Which of 15 crystals of space group C2/m has a formation energy of -1.3480 eV/atom, within 0.1000 eV/atom? To answer this, MACE-MPA-0 calculations in MACE 0.3.16 were run for one candidate at a time. The table below records the mean nearest-neighbour distance of each candidate, taken from earlier calculations.

```
candidate	mean nearest-neighbour distance (Å)
Sc2C3N6	1.3986
Co4CuRu	2.5064
Al2Ni	2.4935
WSiGe	2.6274
Ta3NbO8	2.0120
Zn6CdO7	2.1371
Co4Pd	2.4624
Ti4CN	2.0616
V5WN6	2.0710
Zn2SeS	2.5592
Al2O3	1.8041
KAg3Se2	2.7722
NaAl3Ag2O6	2.0882
NbCuSe3	2.3966
Hf2In2O7	2.0079
```

Among crystals of space group C2/m, a larger mean nearest-neighbour distance had mostly gone with a higher formation energy in earlier results. The search used this as a guide, within crystals of space group C2/m only.

The search began with Zn2SeS, which gave -0.4589 eV/atom.

Since the value exceeded the target, Zn6CdO7 was chosen for its smaller mean nearest-neighbour distance of 2.1371 Å. Its result was -1.3709 eV/atom.

It matched -1.3480 eV/atom within the tolerance, which identified it as the crystal looked for. The search took two runs.